Target volume per atom of ZnS (P3m1) by varying the strain along [1-100] under uniaxial stress

Question: which strain along [1-100] under uniaxial stress gives ZnS (P3m1) a volume per atom of 20.24 Å³, to within 0.01 Å³? Runs with UPET at the PET-OMat-S level settle it. No setting other than 0, +0.8, +1.6 and +2.4 % can be run.

First result: 20.21 Å³, at 0 %. So far the result is too low, and stretching a crystal usually gives it more volume. The search therefore moves to +1.6 %, with 20.36 Å³.

The target lies between the results at 0 % and +1.6 %, so the next run is at +0.8 %. It gives 20.28 Å³. Neither 0 % nor +0.8 %, which are neighbours among the available settings, gives a result within tolerance, although 20.24 Å³ lies between the two. The nearest result is 20.21 Å³, from 0 %. Interpolating linearly gives about +0.34 %.